Crystals of three elements: finding a crystal by its effective hole mass

Among 11 crystals of three elements, find one with an effective hole mass of 2.84 mₑ to within 0.20 mₑ. Each candidate needs its own PBE calculation in VASP 6.6.1. The geometries come from an earlier relaxation with LDA. The table shows the band gap for every candidate, taken from earlier calculations.

| candidate | structure | band gap (eV) |
|---|---|---|
| ScInN2 | Pmmn | 1.810 |
| Ga2AsP | P3m1 | 0.774 |
| Si2GeN4 | P1 | 3.971 |
| Ca3W2O9 | R-3c | 3.251 |
| Ga2BP3 | Cc | 1.063 |
| AlInO3 | R3c | 2.729 |
| Zr3Si5C8 | P-4 | 0.381 |
| Ge5Te4S | Cm | 0.387 |
| TaNbO5 | Pmc2_1 | 2.775 |
| InAsO4 | Cmcm | 1.883 |
| Si9Ge3N16 | P1 | 4.180 |

Among crystals of three elements, a larger band gap mostly goes with a larger effective hole mass. We use this to choose the next candidate.

First up is TaNbO5, with a result of 5.09 mₑ. That is too high. So we pick a crystal with a smaller band gap: Ga2BP3, whose band gap is 1.063 eV. It gives 0.28 mₑ. The last two results, joined by a straight line, point to a band gap of roughly 1.974 eV. Next: InAsO4 (1.883 eV), result 1.64 mₑ. Drawing a straight line through the last two results suggests a band gap of about 2.607 eV. Next is AlInO3, which comes nearest with 2.729 eV. It returns 2.79 mₑ. This is the crystal we were looking for.